We look for a crystal among 9 crystals of space group Fm-3m with a transverse speed of sound of 2.08 km/s, to within 0.04 km/s. Each run covers one candidate, with MACE-MPA-0 in MACE. The mean nearest-neighbour distance of each candidate is known from earlier calculations:

```
candidate  mean nearest-neighbour distance (Å)
SrZr2PbO6                                2.276
Ba2LiBrO6                                2.088
FeNi6Pt                                  2.554
SrHf2PbO6                                2.247
TiVCo6N2                                 2.018
Ba2TaAsO6                                2.218
Ba2ZrTiS6                                2.637
Ba6GeSnO2                                2.949
SrTi2PbO6                                2.144
```

Earlier results for crystals of space group Fm-3m show that those with a larger mean nearest-neighbour distance mostly have a lower transverse speed of sound. This guides the choice.

1. Run 1, SrHf2PbO6: 3.26 km/s.
2. The result is above the target, so the next candidate has a larger mean nearest-neighbour distance. Ba6GeSnO2, at 2.949 Å, gives 2.08 km/s.

This crystal fits the target within tolerance, so the search stops here.